The aim is to find the strain along [100] under uniaxial stress at which Al2GaN3 (Immm) has a band gap of 2.593 eV, to within 0.004 eV. Calculations use LDA in CP2K. Runs are possible only at -0.8, 0, +0.8 and +1.6 %, so the answer is limited to these settings.

Starting from 0 %, the calculation returns 2.539 eV. This is too low, and one run does not show which way to go. A second run at -0.8 % gives 2.509 eV. From the last two runs, a linear estimate gives +1.44 %. At +1.6 %, the closest available setting, the result is 2.595 eV. This is within the tolerance, so the search stops here.